Calculations with PBE in SIESTA are used to find the pressure that brings the density of Sr2MgWO6 (I4/m) to 6.964 g/cm³ within 0.040 g/cm³. Calculations are available only at the following settings: 0, 5, 10 and 20 GPa.

At 10 GPa, the initial run gives 6.635 g/cm³. The value so far is too low. Since pressure raises the density, the next run uses 20 GPa, which gives 6.991 g/cm³.

This meets the tolerance, and the search is complete after two runs. Interpolated between the runs, the setting for exactly 6.964 g/cm³ is about 19.24 GPa.